**Matching the band gap of PdPtSe2S2 (single layer) to a target by changing the share of Se replaced by Te**

This section finds the share of Se replaced by Te that gives PdPtSe2S2 (single layer) a band gap of 1.993 eV. The tolerance is 0.008 eV. HSE06@PBE calculations in GPAW 26.7.0 are used. All structures had first been relaxed using PBEsol. Runs are possible only at 0, 25, 50, 75 and 100 %.

We start at 25 %. The result is 2.023 eV. The result exceeds the target. With one point the direction is unknown, so we try 0 %, which gives 2.068 eV.

From a straight line through the last two points, the target lies at about 42 %. The run at 50 % gives 1.996 eV. The target is met within the tolerance, and the search is complete.

All runs described above are listed here in order.

```
share replaced (%)  band gap (eV)
25                          2.023
0                           2.068
50                          1.996
```